To find which of 8 crystals of space group Cmmm reaches a degree of spin polarisation near the Fermi level of 42.29 % to within 3.00 %, candidates were calculated in turn using AM05 as implemented in SIESTA. The crystal structures used in these calculations had previously been relaxed with PBEsol.

Each candidate's mean atomic mass, which is known in advance, appears in the following table.

```
candidate  mean atomic mass (u)
HfVO4                      48.9
TaMnGa2                    93.8
Fe3Ni2Pt                   80.0
HfMnGa2                    93.2
BaCo3O4                    47.3
TiMnGa2                    60.6
ZrMnGa2                    71.4
Fe5Ni                      56.3
```

The choice was guided by earlier results for crystals of space group Cmmm, in which a higher mean atomic mass usually accompanied a lower degree of spin polarisation near the Fermi level.

1. For TaMnGa2, the first crystal calculated, the degree of spin polarisation near the Fermi level is 8.10 %.
2. The value being too low, the search turns to Fe3Ni2Pt, which has a lower mean atomic mass (80.0 u). Its calculated value is 40.81 %.

This crystal is therefore the one that was sought, and the search ended there.